**Finding a crystal with a given mean nearest-neighbour distance among crystals that contain germanium**

In this exercise, we search 11 crystals that contain germanium for one with a mean nearest-neighbour distance of 2.3677 Å, to within 0.0300 Å. Each candidate is calculated separately with MACE-MPA-0 in MACE.

Before starting, here is the mean atomic mass of every candidate:

| candidate | structure | mean atomic mass (u) |
|---|---|---|
| Y2Ge2O7 | C2/m | 39.6 |
| Pt8Si7Ge | Cm | 114.4 |
| Ni2AgGe | Heusler | 74.5 |
| CoPt4Ru2Si2Ge2 | P3m1 | 113.0 |
| Mg2Zn2SiGeO8 | Cm | 29.1 |
| Ge2SnSe3 | C2/m | 83.5 |
| Ge3SnO8 | Pmmm | 38.7 |
| Hf4TiSiGeSnO16 | Pmmm | 51.6 |
| ZrTi9Ge6 | Amm2 | 59.9 |
| Ge2BiSbSe5 | Cm | 96.8 |
| Si3Ge9Sn4 | Cm | 75.8 |

To choose the next candidate, we use a trend seen in earlier results for crystals that contain germanium: those with a higher mean atomic mass mostly have a larger mean nearest-neighbour distance.

Our first run is for Y2Ge2O7, which gives 1.8567 Å.

The result is below the target. We therefore pick a crystal with a higher mean atomic mass, Ge2SnSe3 (83.5 u), and get 2.8514 Å.

A straight line through the last two results puts the target at a mean atomic mass of about 62.2 u. Of the remaining candidates, ZrTi9Ge6 (59.9 u) comes nearest, and it gives 2.6109 Å.

That is too high, so the next candidate should have a lower mean atomic mass: Hf4TiSiGeSnO16, with 51.6 u. It gives 1.9425 Å.

The search ends here without a hit. The rule that guided it, combined with what we computed, points to a mean atomic mass somewhere from 51.6 u to 59.9 u. There is no untried candidate in that interval, so we stop. For the record, the closest result was the one for ZrTi9Ge6, at 2.6109 Å.